Which of the crystals that contain niobium comes closest to the wanted maximum zone-centre phonon frequency without LO shift

This page tracks a search through 11 crystals that contain niobium for a maximum zone-centre phonon frequency without LO shift of 620 cm⁻¹ within 20 cm⁻¹, with each candidate calculated separately in UPET 0.3.1 at the PET-OMat-S level.

We start from the bulk modulus of each candidate, which earlier calculations provide, as shown in the following table.

```
candidate            bulk modulus (GPa)
NbCrN2 (P3m1)                    196.10
TiTa2Nb2N5 (P-6m2)               309.67
ZrTi2NbSi4 (Pm)                  151.22
TaNbW2Si5 (Cm)                   190.13
NbAlCu2 (P4/mmm)                 147.02
TaNbMo2 (Imm2)                   217.80
Hf2NbCN2 (P-3m1)                 255.18
Ta2NbC3 (P-6m2)                  232.33
TiNb4N5 (C2/m)                   272.66
NbSi2C3 (I-4m2)                  190.97
TaNb2 (cubic Laves)              178.21
```

Among crystals that contain niobium, a higher bulk modulus has mostly gone together with a higher maximum zone-centre phonon frequency without LO shift in earlier results. We use this to choose the next candidate. Starting with TiTa2Nb2N5, the maximum zone-centre phonon frequency without LO shift is 644 cm⁻¹. The target lies below this value. The next crystal should have a lower bulk modulus, and TiNb4N5, at 272.66 GPa, is chosen. Its result is 619 cm⁻¹. With this result the search is complete, as this crystal is the one we set out to find.